The search covers 13 crystals of space group Amm2. Band gap is calculated successively with HSE06 in VASP 6.6.1 until a value within 0.200 eV of 1.536 eV is found. Input structures: relaxed with r2SCAN.

Each candidate is listed with its known mean atomic mass.

```
candidate   mean atomic mass (u)
Ba2TiSnO6                     54
CdSnSb2                      119
Li6SbPTe8                     76
Al8Sb6AsP                     66
KScZr2O6                      36
Ba2HfTiO6                     60
In12FeOs3                    125
Na6SbPTe8                     82
YSc3In2N6                     45
KHf2BiO6                      70
B4AsP3                        26
Al2In2As3P                    67
In4Sb3As                     112
```

Trend used for selection, valid for crystals of space group Amm2: a higher mean atomic mass usually goes with a smaller band gap, according to earlier results.

The first candidate is In12FeOs3. Its band gap is 0.750 eV. The result falls short of the target. The next choice, In4Sb3As, has a lower mean atomic mass of 112 u and gives 0.000 eV. The result for In4Sb3As moved away from the target, contrary to the rule of thumb. Mean atomic mass is therefore not the only factor. Since the value is below the target, Na6SbPTe8 is chosen for its lower mean atomic mass (82 u). Result: 0.439 eV. Too low. Next candidate with a lower mean atomic mass: Al8Sb6AsP (66 u), result 1.388 eV. This crystal is the one that was looked for.